### Selecting from crystals that contain phosphorus by bulk modulus

We seek a crystal among 12 crystals that contain phosphorus with a bulk modulus of 180 GPa, within 6 GPa. The bulk modulus is computed for one candidate at a time. The calculations use MACE-MPA-0 in MACE. Earlier calculations give the volume per atom of each candidate. The table lists these values.

```json
[
  {"candidate": "AlAuPt10P2", "structure": "Pmmm", "volume per atom (Å³)": 15.5},
  {"candidate": "Ag6AsPO6", "structure": "R3", "volume per atom (Å³)": 14.4},
  {"candidate": "In6As4PN", "structure": "Pm", "volume per atom (Å³)": 26.3},
  {"candidate": "Co3Ni3As4P2", "structure": "Cm", "volume per atom (Å³)": 13.4},
  {"candidate": "GaNi5P", "structure": "P4/mmm", "volume per atom (Å³)": 11.7},
  {"candidate": "Al3In3AsP5", "structure": "P3m1", "volume per atom (Å³)": 24.0},
  {"candidate": "Al2Ga4Sb2AsP3", "structure": "Cm", "volume per atom (Å³)": 24.1},
  {"candidate": "KZn4PO3", "structure": "P-6m2", "volume per atom (Å³)": 16.4},
  {"candidate": "In5As4P", "structure": "I-4m2", "volume per atom (Å³)": 29.1},
  {"candidate": "VMoP2", "structure": "Imm2", "volume per atom (Å³)": 13.5},
  {"candidate": "GaIn2Bi2P", "structure": "I-4m2", "volume per atom (Å³)": 32.7},
  {"candidate": "Ta2Nb2AsP3", "structure": "Pm", "volume per atom (Å³)": 16.0}
]
```

The choice rests on earlier results for crystals that contain phosphorus. There, a larger volume per atom mostly comes with a lower bulk modulus.

The search begins with Co3Ni3As4P2. It gives 148 GPa.

This is too low. So a crystal with a smaller volume per atom comes next. That is GaNi5P, with a volume per atom of 11.7 Å³. It gives 178 GPa.

The result meets 180 GPa. So this crystal is the answer.